### Matching a target minimum direct gap among crystals of two elements

The question is which of 11 crystals of two elements has a minimum direct gap of 3.9 eV, to within 0.2 eV. We answer it with HSE06 calculations in Quantum ESPRESSO, one candidate at a time. We use crystal structures that were previously relaxed with r2SCAN.

The following table gives the mean atomic mass of each candidate, available before the search.

| candidate | structure | mean atomic mass (u) |
|---|---|---|
| SiC | P6_3mc | 20.05 |
| CaC2 | C2/c | 21.37 |
| BaO2 | I4/mmm | 56.44 |
| CaCl2 | rutile | 36.99 |
| CsAu | CsCl type | 164.94 |
| CrSi2 | P6_222 | 36.06 |
| ZnO | wurtzite | 40.69 |
| BaO | rock salt | 76.66 |
| AgBr | rock salt | 93.89 |
| ZrO2 | fluorite | 41.07 |
| BeO | P4_2/mnm | 12.51 |

Among crystals of two elements, a higher mean atomic mass mostly goes with a smaller minimum direct gap in earlier results. We use this trend to choose the next candidate. Starting with ZnO, we find a minimum direct gap of 2.3 eV. This is too low, so we turn to a crystal with a lower mean atomic mass: SiC, with 20.05 u, gives 4.4 eV. A linear estimate from the last two points suggests a mean atomic mass near 24.96 u. The closest remaining candidate is CaC2, at 21.37 u, giving 4.0 eV. CaC2 meets the target with 4.0 eV, after three runs.